Which of the crystals of three elements has the wanted density?

Which of 10 crystals of three elements has a density of 6.41 g/cm³, within 0.30 g/cm³? The density is calculated with PET-OMat-S in UPET 0.3.1, one candidate at a time.

Below, the known mean atomic mass of each candidate is listed:

| candidate | structure | mean atomic mass (u) |
|---|---|---|
| LaAl3Ni | I4mm | 56 |
| Sr3CaO4 | Pm-3m | 46 |
| Co5Ir5Ru2 | P3m1 | 121 |
| NaZnAs | half-Heusler | 54 |
| LuZrSb | I4/mmm | 129 |
| MnCoSb | I-4m2 | 79 |
| LiRu3Si2 | P6/mmm | 61 |
| In2NiO4 | spinel | 50 |
| GeSnPb3 | Cm | 163 |
| CuAu2Sn | P3m1 | 144 |

Among crystals of three elements, earlier results show that a higher mean atomic mass mostly goes with a higher density. We use this to choose the next candidate.

We start with Co5Ir5Ru2. Its density comes out as 15.43 g/cm³.

That is too high, so the next candidate should have a lower mean atomic mass: Sr3CaO4, with 46 u. It gives 4.52 g/cm³.

Next, a linear estimate from the last two results gives a mean atomic mass of about 59 u, so LiRu3Si2 (61 u) is calculated. It gives 6.44 g/cm³.

That is within the tolerance, so this crystal is the answer, found after three runs.